### Looking for the right elastic constant C13 among crystals of space group I-4

Which of 9 crystals of space group I-4 has an elastic constant C13 of 55.01 GPa, within 2.00 GPa? Calculations with PET-OMat-S in UPET 0.3.1, one candidate at a time, can find out. Each candidate's volume per atom has been calculated before, and the values are listed below.

```
candidate   volume per atom (Å³)
CaLa4HgSe8                 26.85
MgZnCd2S4                  23.77
Si9Pb                      21.95
Si9Sn                      21.63
TlFeAg2S4                  23.62
SnC5N8                      9.03
Si9Ge                      20.70
HfSn5N8                    15.59
Si4SnC5                    11.47
```

Earlier results for crystals of space group I-4 show that those with a larger volume per atom mostly have a lower elastic constant C13, which helps guide the choice. First up is Si4SnC5, with a result of 114.27 GPa. Above the target, then. Next in line is MgZnCd2S4, chosen for its larger volume per atom of 23.77 Å³, and it gives 48.04 GPa. Joining the last two results with a straight line points to a volume per atom of roughly 22.48 Å³. That makes Si9Pb, with 21.95 Å³, the next choice. It returns 52.43 GPa. Going by a straight line through the last two results, the target should sit at a volume per atom of about 20.88 Å³. Next comes Si9Ge (20.70 Å³), giving 54.65 GPa. This is the crystal the search was looking for, found after four runs.